## Tuning the density of Nb2IrRuO8 (Cmmm) by strain along [010] under uniaxial stress

The aim is the strain along [010] under uniaxial stress at which Nb2IrRuO8 (Cmmm) has a density of 7.481 g/cm³, within 0.020 g/cm³. Runs with PBE in VASP are used to find it. The available settings are limited to -3, -1.5, 0, +1.5 and +3 %.

The run at 0 % comes first and gives 7.323 g/cm³. It is known that stretching a crystal usually lowers its density. The value so far being too low, −3 % was chosen next and gave 7.472 g/cm³. This is within the tolerance. The search ends after two runs.